The aim is to find the biaxial strain in the (0001) plane at which AlGa4InP6 (R3) has a density of 3.88 g/cm³ (tolerance 0.01 g/cm³). Calculations were run with PBEsol in the unnamed plane-wave code. The available settings are limited to -2, -1, 0, +1 and +2 %.

The first run, at 0 %, gives 4.00 g/cm³. The current value is too high, and stretching a crystal usually lowers its density. The search therefore continued with +1 %, which produced 3.94 g/cm³. From a linear estimate the target should lie at roughly +2.0 %. The run is made at +2 %, the closest available setting, and returns 3.88 g/cm³. This is within the tolerance of the target, so the search ends here.